## Matching a required minimum direct gap within crystals of three elements

The search covers 13 crystals of three elements, and ends when a candidate with a minimum direct gap of 4.864 eV, within 0.200 eV, is found. Each PBE calculation is done in VASP. The geometries come from an earlier relaxation with PBEsol.

The table below gives the known mean atomic mass of every candidate.

| candidate | mean atomic mass (u) |
|---|---|
| TaAlO4 (Pbcn) | 45 |
| Si3GeO8 (P3) | 24 |
| Hf2GeO6 (Immm) | 58 |
| HfGe2N4 (Pm) | 54 |
| CaCdF4 (R-3m) | 38 |
| Al2GaSb3 (P3m1) | 81 |
| Cu5AuBr6 (P3m1) | 83 |
| GaAlAs2 (Cm) | 62 |
| Si3Ge3N8 (Cc) | 30 |
| Pb2Bi2Te5 (Cm) | 163 |
| SrCaO2 (Pnma) | 40 |
| Si2P2O (Cmc2_1) | 27 |
| Al5InP6 (Cm) | 36 |

Earlier results for crystals of three elements show that those with a higher mean atomic mass mostly have a smaller minimum direct gap, which guides the choice of candidate.

First, GaAlAs2 is calculated: 1.134 eV.

This is too low, so a crystal with a lower mean atomic mass is tried next: Si3GeO8, whose mean atomic mass is 24 u. It gives 4.761 eV.

That matches the target of 4.864 eV, and the search stops after two runs.